# Finding the pressure that gives Ta (bcc) its desired product of resistivity and mean free path

Calculations with r2SCAN+rVV10, performed in VASP, are used to locate the pressure at which Ta (bcc) has a product of resistivity and mean free path of 4.095 ×10⁻¹⁶ Ω m², within 0.020 ×10⁻¹⁶ Ω m². Calculations are available only at the following settings: 0, 5, 10 and 20 GPa.

An initial run is made at 0 GPa, and it gives 4.311 ×10⁻¹⁶ Ω m². With the extreme setting of the first run giving too high a result, every remaining candidate lay on a single side of it. Of these, 10 GPa was tried next, and the calculation returned 4.105 ×10⁻¹⁶ Ω m². This meets the target within the tolerance, and two runs were needed in all.